Adjustment of the pressure for a chosen volume per atom of Al7CoCu4 (Cmm2)

I searched for the pressure at which the calculated volume per atom of Al7CoCu4 (Cmm2) equals 13.74 Å³ within 0.08 Å³. All runs used MACE-MPA-0 in MACE. Only a fixed set of settings could be run, namely 0, 4, 8 and 16 GPa.

The starting point was 0 GPa, where the value came out as 14.20 Å³. The last result was too high, and because pressure lowers the volume per atom, the following run used 4 GPa. It returned 13.71 Å³.

This falls within the tolerance, and the search was complete. An interpolation between the runs places the exact value of 13.74 Å³ at about 3.76 GPa.